This report tracks a search for the pressure that brings the lattice parameter c of GeSb2Te4 (I-4m2) to 11.7302 Å within 0.0090 Å, using LDA in VASP. Calculations can be run at 0, 0.5, 1, 1.5 and 2 GPa and at no other settings.

Starting at 0 GPa gives 11.8032 Å. The value so far is too high. Since pressure usually shortens the lattice parameters, the next run used 1 GPa, which gave 11.7114 Å.

Since the target falls between 0 GPa and 1 GPa, we try 0.5 GPa and get 11.7564 Å. The target of 11.7302 Å lies between the results for 0.5 GPa and 1 GPa, which are neighbouring settings, but neither result is within tolerance. The closest is 1 GPa, with 11.7114 Å. A straight line between the two results reaches the target at about 0.79 GPa.

Each run from this report appears below in the sequence in which it was made.

```
pressure (GPa)    c (Å)
0               11.8032
1               11.7114
0.5             11.7564
```